Which pressure gives ReWSe4 (P2_1/m) a lattice parameter a of 5.84 Å? We accept results within 0.01 Å. The calculations use VASP with PBE+D3(BJ). The choice is limited to 0, 2, 4 and 6 GPa. A run at a setting in between is not possible.

The first run, at 6 GPa, gives 5.81 Å. The last run gives a value that is too low. The next setting follows from the fact that pressure usually shortens the lattice parameters. It is 2 GPa, and it gives 5.86 Å. By a straight line through the last two runs, the target lies near 3.6 GPa. The nearest setting is 4 GPa. It yields 5.84 Å. That is within the tolerance, so the search stops here.